We searched 12 films with (100) faces for one with an ionisation energy of 4.98 eV, to within 0.09 eV. Candidates were calculated one after the other with PBE in SIESTA.

Earlier calculations give the band gap of every candidate. These values are collected in the table below.

| candidate | crystal structure | film | band gap (eV) |
|---|---|---|---|
| YScO3(100) | Pnma | 11.5 Å | 3.6 |
| GaInO3(100) | C2/m | 12.9 Å | 1.5 |
| YSc5N6(100) | C2/m | 9.7 Å | 0.4 |
| Zn4CdTe5(100) | I-4m2 | 8.9 Å | 1.8 |
| MgZnO2(100) | Ama2 | 14.8 Å | 1.9 |
| Si3GeSn2(100) | Imm2 | 4.2 Å, H-capped | 1.4 |
| In5Sb4As(100) | I-4m2 | 9.3 Å | 0.7 |
| SrTiO3(100) | I4/mcm | 8.3 Å | 2.4 |
| ZrO2(100) | P4_2/mnm | 9.7 Å | 3.8 |
| K2S3(100) | Cmc2_1 | 11.0 Å | 1.4 |
| Pb4TeS3(100) | C2/m | 21.3 Å | 0.8 |
| MgZn2O3(100) | C2 | 4.8 Å | 2.0 |

In earlier results for films with (100) faces, the band gap and the ionisation energy mostly rise together, so that a larger band gap goes with a higher ionisation energy. We use this to pick candidates.

1. For the first candidate, GaInO3(100), the calculation yields an ionisation energy of 6.61 eV.
2. This is too high, so the next candidate should have a smaller band gap. We chose YSc5N6(100), with a band gap of 0.4 eV, which gives 3.00 eV.
3. The linear estimate based on the last two results is a band gap of about 1.0 eV. We therefore calculated Pb4TeS3(100), whose band gap of 0.8 eV is the closest among those left, and obtained 4.98 eV.

The search is complete: this is the crystal being looked for.